Which of 9 sheets that contain chlorine has an electron affinity of 2.36 eV, within 0.10 eV? The electron affinity is calculated for one candidate at a time with r2SCAN+D3(BJ) in GPAW 26.7.0. Before these calculations, all structures had been relaxed with PBE+D3(BJ). For each candidate, earlier calculations provide the band gap:

<table>
<tr><th>candidate</th><th>form</th><th>band gap (eV)</th></tr>
<tr><td>ZnCdCl4</td><td>3 layers</td><td>4.49</td></tr>
<tr><td>CaCdCl4</td><td>2 layers</td><td>4.61</td></tr>
<tr><td>CaCl2</td><td>parallel, Cl over a deeper Cl</td><td>6.10</td></tr>
<tr><td>MgZnCl4</td><td>2 layers</td><td>5.19</td></tr>
<tr><td>ZnCl2</td><td>single layer</td><td>4.99</td></tr>
<tr><td>Al2PCl</td><td>single layer</td><td>0.94</td></tr>
<tr><td>CuCl2</td><td>2 layers</td><td>0.74</td></tr>
<tr><td>Mg2ZnCl6</td><td>single layer</td><td>5.80</td></tr>
<tr><td>CdCl2</td><td>2 layers</td><td>4.38</td></tr>
</table>

Among sheets that contain chlorine, a larger band gap has mostly gone with a smaller electron affinity in earlier results, and the search uses this as a guide.

The search begins with Mg2ZnCl6, which gives 2.65 eV. This is too high, so a crystal with a larger band gap comes next: CaCl2, whose band gap is 6.10 eV. It gives 2.34 eV. With this crystal found, the search is complete after two runs.